We want the shear strain between [11-20] and [0001] at which the minimum direct gap of Y2O3 (P-3m1) reaches 4.523 eV, within 0.004 eV, and we find it with PBEsol calculations in VASP 6.6.1. The settings we can actually compute are 0, +1.5, +3 and +4.5 %, and that is the full list.

At 0 %, our first calculation gives 4.533 eV. Starting at an end of the range, we get a value that is too high. That leaves one direction to search in. +1.5 % comes next and gives 4.522 eV. We now hit 4.523 eV within the tolerance, which finishes the search after two runs.